The mean nearest-neighbour distance of AlFeO3 (R32) should come to 1.9163 Å, within 0.0009 Å. Runs with PET-OMat-S in UPET 0.3.1 search for the pressure that gives it. The only available settings are 0, 2, 4 and 6 GPa.

The first run, at 0 GPa, gives 1.9339 Å. Pressure usually brings the atoms closer together. With the current value too high, the next setting is 2 GPa, which yields 1.9278 Å.

From the last two runs, a straight line points to about 5.8 GPa. Running at the nearest setting, 6 GPa, gives 1.9162 Å. That is close enough to the target of 1.9163 Å, and the search stops after three runs.

All runs described above, in the order they were made:

| pressure (GPa) | mean nearest-neighbour distance (Å) |
|---|---|
| 0 | 1.9339 |
| 2 | 1.9278 |
| 6 | 1.9162 |